Target Fermi velocity of MgB2 (P6/mmm): scan over strain along [0001] under uniaxial stress

This search looked for the strain along [0001] under uniaxial stress at which MgB2 (P6/mmm) had a Fermi velocity of 8.706 ×10⁵ m/s, within 0.004 ×10⁵ m/s. All runs used r2SCAN in the unnamed code. Runs could be carried out only at -1.6, -0.8, 0, +0.8 and +1.6 %.

We started at 0 %, which gave 8.731 ×10⁵ m/s. Because the value was too high and one run could not tell the direction, the next run was placed at -1.6 %. It gave 8.813 ×10⁵ m/s. A straight line through the last two runs reached the target at about +0.49 %. The nearest available setting was +0.8 %, which gave 8.704 ×10⁵ m/s. The value fell within the tolerance around the target of 8.706 ×10⁵ m/s, which ended the search.

All runs made so far are collected in the following table in the order they were carried out.

| strain (%) | mean Fermi velocity (×10⁵ m/s) |
|---|---|
| 0 | 8.731 |
| -1.6 | 8.813 |
| 0.8 | 8.704 |